### Finding the pressure that gives ZrSnS4 (P2/m) a chosen volume per atom

At which pressure does ZrSnS4 (P2/m) reach a volume per atom of 21.866 Å³, within 0.050 Å³? We answer this with PBE+D3(BJ) calculations in GPAW 26.7.0. The available settings are 0, 0.5, 1, 1.5 and 2 GPa, and runs are limited to these.

We start at 0 GPa and obtain 22.164 Å³. It is known that pressure lowers the volume per atom. As the current value is too high, the search moves to 1 GPa and obtains 21.558 Å³. Drawing a straight line through the last two points puts the target near 0.49 GPa. We run the closest available setting, 0.5 GPa, and get 21.840 Å³. Since this falls within the tolerance, no further run is needed.